Determination of the shear strain between [010] and [001] at which NbMoAs4 (P2/m) attains a specified mean nearest-neighbour distance

For NbMoAs4 (P2/m), the shear strain between [010] and [001] is to be found at which the mean nearest-neighbour distance equals 2.5518 Å within 0.0004 Å. Runs are made with HSE06 in the unnamed code. Only the settings 0, +0.75, +1.5 and +2.25 % can be used for runs.

The search is begun at 0 %, where 2.5566 Å is found. The first run was made at an extreme of the available settings, and the value obtained was too high. Only the settings on one side therefore remain, and +0.75 % is taken next. It gives 2.5547 Å. The result moved toward the target without reaching it. Continuing to +1.5 % gives 2.5519 Å. With this result inside the tolerance, the search is complete after three runs.